At which pressure does the transverse speed of sound of SnTe (rock salt) come to 2.21 km/s? The answer is found by calculations with PBEsol in Quantum ESPRESSO 7.5. A deviation of up to 0.01 km/s is accepted. The available settings are limited to 0, 1.5, 3 and 6 GPa.

The starting setting is 0 GPa. The calculated value there is 2.16 km/s. The first run used the setting at one end of the range, and its value is too low. Only settings on one side of it remain. The next run uses 1.5 GPa. It gives 2.19 km/s. A straight line through the last two runs reaches the target at about 2.5 GPa. The nearest available setting is 3 GPa. The run at 3 GPa gives 2.21 km/s. This value, 2.21 km/s at 3 GPa, lies within the tolerance. The search is complete after three runs.